It was to be determined at which pressure the minimum direct gap of Ga3InO6 (Cm) comes to 1.821 eV within 0.008 eV. Calculations were performed with VASP 6.6.1 at the PBEsol level. The accessible settings are restricted to 0, 1.5, 3, 4.5 and 6 GPa, and no runs are possible at any other value.

A first calculation was made at 0 GPa, yielding 1.787 eV. A value below the target was obtained in the first run, which used a setting at one end of the range. The search is therefore continued on the one remaining side, with 3 GPa. The result is 1.861 eV. The last two results, joined by a straight line, place the target at about 1.4 GPa. At 1.5 GPa, the nearest setting available, 1.826 eV was obtained. The tolerance is met, and the search is concluded with three runs in total.